At which biaxial strain in the (11-20) plane does the volume per atom of In3BiO6 (R3) reach 13.78 Å³, within 0.03 Å³? Calculations with PBEsol in VASP 6.6.1 answer this. The data set covers -2, -1, 0, +1 and +2 % and no other settings.

At 0 %, the first run gives 13.59 Å³. Because stretching a crystal usually gives it more volume, a value that is too low calls for a move to +1 %. The run with +1 % gives 13.73 Å³.

This is closer, but not close enough. We go further, to +2 %. The result is 13.86 Å³. No available setting works. +1 % gives a result on one side of 13.78 Å³ and +2 % on the other. They are neighbours. Both miss the tolerance. The nearest result is 13.73 Å³, from +1 %. Interpolating between the two gives about +1.4 %.